Finding the pressure at which H4C8N (P-1) reaches a target band gap

For H4C8N (P-1), the aim is to find the pressure at which the band gap comes to 1.259 eV, within 0.020 eV, using r2SCAN+D3(BJ) calculations in the unnamed code. Within this work, runs are possible at 0, 2, 3 and 4 GPa and at no other settings.

The first run, at 2 GPa, gives 1.327 eV. One run does not reveal in which direction a lower value lies, so a second run is made at 4 GPa. The result is 1.181 eV.

The last two runs, joined by a straight line, place the target at about 2.9 GPa. At 3 GPa, the nearest setting to that, the result is 1.249 eV. Here the tolerance is met, and the search stops after three runs in total.